## Search over strain along [001] under uniaxial stress for a target minimum direct gap in Mo4TeSe7 (Cm)

At which strain along [001] under uniaxial stress does the minimum direct gap of Mo4TeSe7 (Cm) come to 1.259 eV, within 0.007 eV? This is determined by calculations with GFN1-xTB in tblite 0.8.0. The crystal structures were relaxed with r2SCAN+D3(BJ) beforehand. No settings other than -1, 0, +1 and +2 % can be run.

The initial calculation is made at 0 % and returns 1.218 eV. This is too low, and the direction is not yet known. A second run at +2 % gives 1.127 eV. The last two runs, joined by a straight line, point to roughly -0.9 %. Run at -1 %: 1.260 eV. This is within tolerance of the target, and the search ends.

Below is the complete list of runs, in the order in which they were performed.

| strain (%) | minimum direct gap (eV) |
|---|---|
| 0 | 1.218 |
| 2 | 1.127 |
| -1 | 1.260 |